There are 11 films with (100) faces that contain phosphorus to choose from. The aim is a surface energy of 0.49 J/m², within 0.02 J/m². Candidates are calculated one after the other with PBE in VASP. Earlier calculations give the mean nearest-neighbour distance of each candidate. The table lists them.

| candidate | crystal structure | film | mean nearest-neighbour distance (Å) |
|---|---|---|---|
| LiNiP(100) | P4/nmm | 9.3 Å | 2.33 |
| Ga2InAsP2(100) | Imm2 | 6.1 Å | 2.42 |
| Ga2SbAsP2(100) | Imm2 | 7.8 Å | 2.47 |
| GaIn4As3P2(100) | Imm2 | 4.2 Å | 2.52 |
| WP2(100) | C2/m | 11.2 Å | 2.42 |
| Al3Ga2As2P3(100) | Imm2 | 7.9 Å | 2.38 |
| Ga2In3As4P(100) | Imm2 | 4.2 Å | 2.50 |
| GaAlP2(100) | P-4m2 | 17.5 Å | 2.37 |
| AlIn2AsP2(100) | Imm2 | 4.2 Å | 2.41 |
| AlIn4P5(100) | Imm2 | 4.1 Å | 2.44 |
| Al2GaAs2P(100) | Imm2 | 8.0 Å | 2.39 |

For films with (100) faces that contain phosphorus, earlier results link mean nearest-neighbour distance and surface energy. When the mean nearest-neighbour distance is larger, the surface energy is mostly lower. This guides the search.

The first candidate is LiNiP(100). Its surface energy comes out at 0.91 J/m².

The result is too high. The search moves to a larger mean nearest-neighbour distance. The next candidate is AlIn2AsP2(100), at 2.41 Å. It yields 0.49 J/m².

This value is close enough to 0.49 J/m². The search is complete after two runs.